Solution: a crystal among crystals that contain lanthanum with a set shear modulus

The task is to find, among 9 crystals that contain lanthanum, one whose shear modulus is 44.52 GPa to within 2.00 GPa. Each candidate is calculated separately with PBEsol in the unnamed plane-wave code. The formation energy of the candidates, from earlier calculations, is as follows.

| candidate | formation energy (eV/atom) |
|---|---|
| LaYTa2O8 (C2) | -3.30 |
| LaYAl2O6 (P4/mmm) | -3.34 |
| La2ZnSiO6 (R-3) | -2.95 |
| LaYSi2O7 (C2) | -3.27 |
| CaLa2SiO6 (R-3) | -3.24 |
| La2InSi (Amm2) | -0.59 |
| La4Y2O9 (R3) | -3.49 |
| ThLa3Zn2 (Fmm2) | -0.13 |
| LaGaO3 (C2/m) | -2.68 |

In crystals that contain lanthanum, as earlier results show, the shear modulus is mostly lower where the formation energy is higher. This points to which candidate to take.

1. We begin with CaLa2SiO6. Its shear modulus comes out as 56.21 GPa.
2. To bring the value down, we pick a crystal whose formation energy is higher: La2ZnSiO6, at -2.95 eV/atom. The result is 56.51 GPa.
3. This runs against the rule of thumb: La2ZnSiO6 takes us further from the target. Other factors besides the formation energy play a part, so the search goes on. Since the value is too high, we choose LaGaO3, whose formation energy is higher, at -2.68 eV/atom. Its result is 46.28 GPa.

No further crystals need to be checked, since this one is within the tolerance of the target.